### Target minimum direct gap of Zr3TiO8 (I-42m): scan over biaxial strain in the (001) plane

This search looked for the biaxial strain in the (001) plane at which Zr3TiO8 (I-42m) had a minimum direct gap of 4.160 eV, within 0.010 eV. All runs used LAK in VASP. The geometries came from an earlier relaxation with PBE. Only the settings -1, 0, +1 and +2 % were accessible to the calculations.

The search began with a run at 0 % and a result of 4.082 eV. The value was below the target. Since a single run gave no direction, we tried +2 % next, which gave 3.884 eV. From the last two runs, a linear estimate placed the target near −0.8 %. We used the closest available setting, −1 %, and obtained 4.157 eV. With this result inside the tolerance, the search was complete after three runs.